**Matching a required substitution energy within gallium-doped crystals**

The search covers 12 gallium-doped crystals, and ends when a candidate with a substitution energy of 2.473 eV, within 0.070 eV, is found. Each PBE calculation is done in VASP.

Each candidate's distance to the site's neighbours is already known from earlier work and is given in the table below.

| candidate | crystal structure | defect | mean distance to neighbours (Å) |
|---|---|---|---|
| TiTaSi4 | Amm2 | Ga-doped, cell of 30 atoms | 2.64 |
| MgSnAs2 | I-42d | Ga-doped, cell of 32 atoms | 2.50 |
| Fe7Co | Im-3m | Ga-doped, cell of 32 atoms | 2.51 |
| Si5Ge3C2 | R3m | Ga-doped, cell of 30 atoms | 2.36 |
| Pt2Ge | P-62m | Ga-doped, cell of 27 atoms | 2.61 |
| Sr2TiSnO6 | I4/m | Ga-doped, cell of 40 atoms | 2.03 |
| TaAlSiC | R3m | Ga-doped, cell of 28 atoms | 2.91 |
| CoSi | P2_13 | Ga-doped, cell of 32 atoms | 2.58 |
| SiC | P6_3mc | Ga-doped, cell of 48 atoms | 2.01 |
| Zn6SeS5 | P3m1 | Ga-doped, cell of 36 atoms | 2.50 |
| Zn2HgSn3P6 | P-4m2 | Ga-doped, cell of 24 atoms | 2.41 |
| AlCo2Si2 | P-3m1 | Ga-doped, cell of 30 atoms | 2.39 |

Among gallium-doped crystals, a larger distance to the site's neighbours has mostly gone with a lower substitution energy in earlier results. The search uses this to pick the next candidate.

First, Ga-doped Fe7Co is calculated: -0.302 eV. Too low, so Ga-doped Sr2TiSnO6 is chosen next for its smaller distance to the site's neighbours of 2.03 Å. Its result is 1.196 eV. The value is below the target. The next candidate has a smaller distance to the site's neighbours: Ga-doped SiC, at 2.01 Å, which gives 2.480 eV. This is the crystal being sought, so the search ends here.